Calculations with MACE-MPA-0 (MACE 0.3.16) were run on one candidate after the other to find which of 11 crystals that contain tin has a Young's modulus of 169 GPa, with a tolerance of 4 GPa.

For reference, the table below lists the formation energy of all candidates, taken from earlier calculations.

| candidate | structure | formation energy (eV/atom) |
|---|---|---|
| TiVSn2S8 | C2/m | -0.674 |
| ZnCdSn4O10 | Amm2 | -1.655 |
| NiCu2Sn | Cmcm | -0.065 |
| InAuSn | I4/mmm | -0.096 |
| Si3Sn | P3m1 | 0.128 |
| ZrGe5Sn4 | R3m | 0.135 |
| CePdSn | half-Heusler | -0.815 |
| Ni3CuAg2Sn2 | Pm | -0.025 |
| SrHf2SnO6 | Pmm2 | -3.093 |
| SiSn | R-3m | 0.163 |
| InCu3Ag2Sn2 | Pm | 0.073 |

Earlier results for crystals that contain tin show that those with a higher formation energy mostly have a lower Young's modulus. This trend guided the choice of candidates.

First in line is TiVSn2S8, yielding 59 GPa.

Below target. Next is SrHf2SnO6, chosen for its lower formation energy (-3.093 eV/atom), with the result 169 GPa.

With 169 GPa, SrHf2SnO6 meets the target after two runs.